Calculations with HSE06@PBE in GPAW are used to find which of 11 crystals of space group P3_121 that contain oxygen has a minimum direct gap of 8.74 eV to within 0.20 eV, treating one candidate at a time. The underlying structures are those obtained from an earlier relaxation with r2SCAN.

The mean atomic mass is already known for each candidate and is listed in the following table.

| candidate | mean atomic mass (u) |
|---|---|
| SiO2 | 20.03 |
| B2O3 | 13.92 |
| InPO4 | 34.96 |
| InSbO4 | 50.10 |
| AlAsO4 | 27.65 |
| BNO4 | 14.80 |
| ZrO2 | 41.07 |
| BAsO4 | 24.95 |
| InNO4 | 32.14 |
| AlSbO4 | 35.46 |
| InAsO4 | 42.29 |

For crystals of space group P3_121 that contain oxygen, the minimum direct gap is mostly smaller where the mean atomic mass is higher, according to earlier results. This relation informs the selection.

The first crystal taken up is AlAsO4, and its minimum direct gap is found to be 6.27 eV. As the value is too low, a candidate with a lower mean atomic mass is selected, namely B2O3, with 13.92 u. Its result is 8.79 eV. This lies within the tolerance, and the crystal is accordingly the one being looked for.